We want a crystal with a change in volume per atom of −0.52 %, to within 0.10 %, from a list of 9 tin-doped crystals that contain selenium. The calculations, with SevenNet-0+D3(BJ) in SevenNet, go one candidate at a time.

The starting point is the distance to the site's neighbours of each candidate, which earlier calculations have already supplied:

| candidate | crystal structure | defect | mean distance to neighbours (Å) |
|---|---|---|---|
| Ga4Se3S | P3m1 | Sn-doped, cell of 32 atoms | 2.616 |
| MoSeS | C2/m | Sn-doped, cell of 24 atoms | 2.578 |
| Bi3SbTe3Se3 | Cm | Sn-doped, cell of 30 atoms | 3.037 |
| WMoTe2SeS | Cm | Sn-doped, cell of 24 atoms | 2.827 |
| Ga2HgSe4 | I-4 | Sn-doped, cell of 35 atoms | 2.609 |
| Ga4TeSe2S | P3m1 | Sn-doped, cell of 32 atoms | 2.760 |
| Sb4SeS5 | Cm | Sn-doped, cell of 30 atoms | 2.850 |
| Ga2TeSe | R3m | Sn-doped, cell of 28 atoms | 2.698 |
| Bi3SbTe5Se | P1 | Sn-doped, cell of 30 atoms | 3.086 |

In earlier results for tin-doped crystals that contain selenium, the distance to the site's neighbours and the change in volume per atom have mostly moved in opposite directions, so that a larger distance to the site's neighbours meant a smaller change in volume per atom. The search follows this trend.

1. Starting with Sn-doped Ga2TeSe, we find a change in volume per atom of 1.16 %.
2. The last result lies above the target, which calls for a larger distance to the site's neighbours. The candidate Sn-doped Sb4SeS5, at 2.850 Å, yields 0.11 %.
3. Too high, so we move to a larger distance to the site's neighbours. The choice is Sn-doped Bi3SbTe3Se3, whose distance to the site's neighbours is 3.037 Å, and its result is −0.54 %.

This is close enough to the target of −0.52 %, so this crystal is the one the search was looking for, found after three runs.